The aim was to find the strain along [001] under uniaxial stress for which the minimum direct gap of Al2AsP (P-4m2) equals 1.09 eV within 0.02 eV. All runs used LDA in VASP. Calculations are available only at the following settings: -3, -1.5, 0, +1.5 and +3 %.

The first run, at 0 %, gives 1.32 eV.

This lies above the target. A second run at +3 %, needed to determine the direction of change, yields 1.40 eV.

The previous change moved the value away from the target. A run on the opposite side, at −1.5 %, yields 1.22 eV.

A linear estimate from the last two results places the target near −4.7 %. At the closest available setting, −3 %, we obtain 1.09 eV.

This agrees with the target of 1.09 eV within the tolerance, and the search ends after four runs.